For MgBe2P2 (P-3m1), the strain along [11-20] under uniaxial stress is varied until the minimum direct gap equals 2.540 eV within 0.010 eV. Each run is a PBEsol calculation in FLEUR. The geometries used here come from an earlier relaxation with LDA. Calculations can be carried out for -2.4, -1.6, -0.8 and 0 % only, and at no other setting.

A first calculation at 0 % returns 2.680 eV. Result of the first run, made at an extreme setting: too high. This leaves settings on one side only. -0.8 % is run next and gives 2.672 eV.

The step was too small. Going further, to -1.6 %, gives 2.537 eV. This is within tolerance of the target, and the search ends. Interpolating between the runs places the exact value of 2.540 eV near -1.582 %.